## Finding a target volume per atom among crystals that contain carbon

The task is to find, among 16 crystals that contain carbon, one with a volume per atom of 18.6 Å³, within 0.8 Å³. Candidates are calculated one by one with PBE in VASP. The table gives the mean atomic mass, known for all candidates.

| candidate | mean atomic mass (u) |
|---|---|
| AlC2 (I4/mmm) | 17 |
| CdSb2C (P3m1) | 92 |
| Pt2C (antifluorite) | 134 |
| Bi4C (Im-3m) | 170 |
| SnSb2C3 (P6/mmm) | 66 |
| PrAgC (P-6m2) | 87 |
| B3C2 (P-6m2) | 11 |
| Si3C4 (Pmm2) | 19 |
| K3C (P6/mmm) | 32 |
| CaCu3C2 (I4/mmm) | 42 |
| Si2C3 (P6_3/mmc) | 18 |
| Hf3C2 (C2/m) | 112 |
| Al3C2 (P-6m2) | 21 |
| Hf3SiC (P6_3/mmc) | 115 |
| As2CO3 (P6/mmm) | 35 |
| C3N (P1) | 13 |

Earlier results for crystals that contain carbon show a trend. Those with a higher mean atomic mass mostly have a larger volume per atom. This guides the choice.

1. The search begins with C3N, whose volume per atom is 7.6 Å³.
2. Since the result is too low, the next candidate has a higher mean atomic mass. This is SnSb2C3, with 66 u. Its result: 16.4 Å³.
3. From the last two results, a straight line gives a mean atomic mass of about 79 u. The candidate PrAgC, at 87 u, is nearest. It gives 18.2 Å³.

This is the crystal that was sought.